### The mean nearest-neighbour distance of Na2CO3 (P6_3/mmc) as a function of share of Na replaced by Li

Using the unnamed code with r2SCAN, we search for the share of Na replaced by Li giving Na2CO3 (P6_3/mmc) a mean nearest-neighbour distance of 1.6577 Å, within 0.0040 Å. Only the settings 0, 25, 50, 75 and 100 % are available for runs.

At 100 %, the first result is 1.6054 Å.

Because the first run already sat at one end of the range and came out too low, the search can only move to one side. With 50 %, the result is 1.6602 Å.

Since this falls within the tolerance, no further run is needed.

Exactly 1.6577 Å should lie near 52.3 %, by interpolation between the runs.